**Finding the share of S replaced by Te for a target volume per atom in MgCdS2 (Cm)**

Calculations with PBEsol in the unnamed plane-wave code are used to find a suitable share of S replaced by Te for MgCdS2 (Cm). The target is a volume per atom of 23.546 Å³. The tolerance is 0.500 Å³. Runs are possible only at the following settings: 0, 25, 50, 75 and 100 %.

Run one uses 100 %. It yields 33.748 Å³. The first run used the setting at one end of the range, and its value is too high. Only settings on one side of it remain. The next run uses 50 %. It gives 28.064 Å³. A straight line through the last two runs reaches the target at about 10 %. The nearest available setting is 0 %. The run at 0 % gives 23.578 Å³. The result 23.578 Å³ at 0 % meets the target. In total, three runs were made.

The table that follows gives all runs in the sequence in which they were carried out.

```
share replaced (%)  volume per atom (Å³)
100                               33.748
50                                28.064
0                                 23.578
```